This section searches 14 crystals that contain hydrogen for one with a minimum direct gap of 0.829 eV, within 0.200 eV, calculating one candidate at a time with HSE06 in VASP. The crystal structures were relaxed with PBE before these calculations. Known values of mean atomic mass for all candidates:

```
candidate	structure	mean atomic mass (u)
BaSrH4	P4/mmm	38.2
Cu2H2SO	Pm	29.5
RbBH4	F-43m	16.7
NaCuTe2H2	Pccm	57.3
Sr2H3I	P-3m1	50.9
Li2PdH4	I4/mmm	17.8
CaGaGeH	P3m1	45.9
SrGaSnH	P3m1	69.3
LiCuH2	I-42d	18.1
BaGaSnH	P3m1	81.7
LaHS	P4/nmm	57.3
Na3TaH6O7	R3	21.6
K2HCl	R-3m	28.7
RbLi2H3	P-3m1	17.1
```

Among crystals that contain hydrogen, a higher mean atomic mass has mostly gone with a smaller minimum direct gap in earlier results, and the search uses this as a guide.

For Sr2H3I, the first candidate, the result is 3.552 eV. With the value above the target, BaGaSnH is tried next for its higher mean atomic mass of 81.7 u. The result is 0.691 eV. This is the crystal that was looked for, and the search ends here.